Goal: a band gap of 0.68 eV (within 0.01 eV) for BaZrS3 (Pnma), reached by changing the biaxial strain in the (100) plane. Calculations were done with LDA in SIESTA 5.4.2. All calculations started from structures that had been relaxed with r2SCAN. Calculations could be set up at 0, +1, +2 and +3 % and at no other settings.

The search began at 0 %. The result was 0.58 eV. After the first run at the end of the range gave too low a value, the only settings left were on one side of it. We ran +1 % next. The result was 0.60 eV. The direction was right, but the step fell short. We went further, to +2 %, and got 0.64 eV. A linear estimate from the last two runs gave about +3.0 %. At +3 %, the nearest available setting, the result was 0.68 eV. This was within the tolerance, so the search ended after four runs.